The target is a volume per atom of 9.818 Å³ for MgO (rock salt), to within 0.030 Å³. The setting varied is biaxial strain in the (001) plane, and each run uses PBE in Quantum ESPRESSO. Of all possible settings, only -1.2, 0, +1.2 and +2.4 % are covered by calculations.

The search begins at 0 %, with a result of 9.596 Å³. At this point the value is too low. From physics, stretching a crystal usually gives it more volume, so +2.4 % comes next, with a result of 9.915 Å³. On a straight line through the previous two results the target falls at about +1.7 %. Running at +1.2 %, the nearest setting, gives 9.753 Å³. Settings +1.2 % and +2.4 % sit next to each other, and their results enclose 9.818 Å³ without either falling within the tolerance. Closest is +1.2 %, giving 9.753 Å³. A linear estimate puts the target at about +1.7 %.